### Matching a target mean nearest-neighbour distance within a set of crystals of space group R-3m that contain oxygen

The task is to find, among 10 crystals of space group R-3m that contain oxygen, a crystal with a mean nearest-neighbour distance of 1.97 Å within 0.03 Å. We calculate one candidate after another with PBE, using VASP. We already know the mean atomic mass of all candidates, as the following table shows.

```
candidate    mean atomic mass (u)
Li7AgO4                        18
YMn2O4                         38
KScO2                          29
HgSbO2                         89
Zr2HfGe2O10                    44
MgO2                           19
KLaO2                          53
Li4MnCo3O8                     24
Ca8ZnCuO10                     30
KYO2                           40
```

To choose the next candidate, I rely on earlier results for crystals of space group R-3m that contain oxygen: those with a higher mean atomic mass mostly have a larger mean nearest-neighbour distance. We begin the search with Ca8ZnCuO10. Its mean nearest-neighbour distance comes out as 2.35 Å. This is above the target, so we pick a crystal with a lower mean atomic mass next: Li7AgO4, with a mean atomic mass of 18 u. It gives 1.83 Å. We fit a straight line to the last two results and obtain a mean atomic mass of about 21 u for the target. The closest remaining candidate, MgO2 with 19 u, gives 1.70 Å. The result for MgO2 moves away from the target, against the rule of thumb, so the mean atomic mass is not all that counts. We continue the search. To raise the result, we look for a crystal with a higher mean atomic mass. KScO2, at 29 u, gives 2.31 Å. From a linear estimate based on the last two results, we expect the target near a mean atomic mass of 23 u. The nearest remaining candidate is Li4MnCo3O8, at 24 u, which yields 1.99 Å. The search stops here, after five runs, because this crystal meets the target closely enough.